# Finding the thickness of a film with (11-20) faces that gives ZnHgTeSe (P3m1) a target mean nearest-neighbour distance

To find the thickness of a film with (11-20) faces that brings the mean nearest-neighbour distance of ZnHgTeSe (P3m1) to 2.5114 Å (within 0.0008 Å), I ran a series of PBEsol calculations with VASP. You can't pick an arbitrary value here. Runs are possible only at 6.5, 8.6, 10.8 and 12.9 Å.

A first calculation at 8.6 Å comes out at 2.5037 Å. This falls short of the target. To find out which way to move, the next run is at 6.5 Å, and it comes out at 2.4988 Å. That step went the wrong way, so the next run is on the other side, at 10.8 Å. It gives 2.5115 Å. 10.8 Å is the answer, with 2.5115 Å, reached in three runs.